**Search over biaxial strain in the (100) plane for a wanted density of SiGe (Pmma)**

The biaxial strain in the (100) plane at which the density of SiGe (Pmma) reaches 3.856 g/cm³, within 0.010 g/cm³, was determined by calculations with PW91 in VASP 6.6.1. The settings at which runs are possible are limited to -2.4, -1.2, 0, +1.2 and +2.4 %.

First, a run at 0 % was made, giving 3.782 g/cm³. It is known that stretching a crystal usually lowers its density. With the current value too low, the search was therefore moved to -2.4 %, where 3.923 g/cm³ was found. The last two runs, joined by a straight line, reach the target at about -1.3 %. The run at -1.2 %, the nearest available setting, gave 3.853 g/cm³. The tolerance is met by this value, so the search was concluded.